**Finding the biaxial strain in the (001) plane at which W2MoO9 (Cmmm) reaches a chosen density**

Calculations with PBEsol in VASP are used to find out which biaxial strain in the (001) plane brings the density of W2MoO9 (Cmmm) to 6.115 g/cm³, to within 0.030 g/cm³. It should be kept in mind that runs are possible only at -4.5, -3, -1.5 and 0 %.

The value at 0 %, the first setting tried, is 5.598 g/cm³. The current result is too low. From physics it is known that stretching a crystal usually lowers its density. Following this, the next run used −1.5 % and gave 5.760 g/cm³. A straight line through the last two runs reaches the target at about −4.8 %. The nearest setting available is −4.5 %, which gives 6.107 g/cm³. Since this lies within the tolerance, no further runs are needed.

For reference, the runs described so far are summarised below in the order in which they were done.

```
strain (%)  density (g/cm³)
0                     5.598
−1.5                  5.760
−4.5                  6.107
```